A chosen minimum direct gap sought among films that contain magnesium

Sought among 13 films that contain magnesium: a minimum direct gap of 0.71 eV, within 0.08 eV. Candidates are calculated one at a time with PBE in VASP. From previous calculations, the candidates have the following mean nearest-neighbour distances:

| candidate | crystal structure | film | mean nearest-neighbour distance (Å) |
|---|---|---|---|
| Mg3PN(100) | Pnma | 11.8 Å | 2.1812 |
| SrMg2Bi2(11-20) | P-3m1 | 9.7 Å | 3.0139 |
| Mg5Te3Se2(100) | C2/m | 4.6 Å | 2.7247 |
| Mg2ZnCdS4(11-20) | P3m1 | 10.1 Å | 2.3969 |
| Mg2ZnTe2S(11-20) | P3m1 | 4.3 Å | 2.5138 |
| MgPb2Te2Se(110) | I4mm | 6.3 Å | 2.8537 |
| MgTa2O6(001) | P4_2/mnm | 13.9 Å | 1.9374 |
| Mg3Te2Se(10-10) | P6_3mc | 11.7 Å | 2.6641 |
| KMgAs(100) | P4/nmm | 11.4 Å | 2.9162 |
| MgSiO3(0001) | R-3 | 13.7 Å | 1.8251 |
| Mg2Sn2BiAs3(11-20) | – | 9 Å, Bi at the surface | 2.6271 |
| Mg2TeS(010) | Cm | 10.8 Å | 2.5161 |
| CaMg2Sn2S5(100) | I4/mmm | 4.0 Å | 2.5508 |

Earlier results for films that contain magnesium show that a larger mean nearest-neighbour distance mostly goes with a smaller minimum direct gap. This guides the choice of candidates. Starting with Mg5Te3Se2(100): minimum direct gap 1.60 eV. The value is above the target, so the next candidate has a larger mean nearest-neighbour distance. This is SrMg2Bi2(11-20) (3.0139 Å), which gives 0.70 eV. Match found after two runs: this crystal meets 0.71 eV within tolerance.